Among 9 films with (110) faces, one is sought whose minimum direct gap equals 0.89 eV within 0.10 eV. The candidates are calculated one after the other with PBEsol in the unnamed code.

The mean nearest-neighbour distance of each candidate is known from earlier calculations and is listed below.

| candidate | crystal structure | film | mean nearest-neighbour distance (Å) |
|---|---|---|---|
| WSnO4(110) | I4_1md | 4.8 Å | 1.84 |
| MgZn4O5(110) | I4/mmm | 6.4 Å | 2.11 |
| Bi2SeO6(110) | Ccce | 10.7 Å | 1.90 |
| In2SbAs(110) | – | 9 Å, Sb at the surface | 2.65 |
| GaAlAs2(110) | I-42d | 18.0 Å | 2.44 |
| BeSnAs2(110) | I-42d | 7.9 Å | 2.32 |
| ThSiO4(110) | I4_1/amd | 12.6 Å | 1.76 |
| ZrO2(110) | P2_1/c | 10.9 Å | 2.04 |
| MgZnTe2(110) | I-42d | 15.5 Å | 2.65 |

Among films with (110) faces, the minimum direct gap has in earlier results mostly fallen as the mean nearest-neighbour distance rises, and the search is guided accordingly.

1. The search begins with MgZn4O5(110). Its minimum direct gap is calculated to be 1.71 eV.
2. Since the value is too high, a candidate with a larger mean nearest-neighbour distance is chosen, namely BeSnAs2(110) (2.32 Å). The calculation gives 0.83 eV.

The result matches the target of 0.89 eV within the tolerance, so this crystal is the one looked for, found after two runs.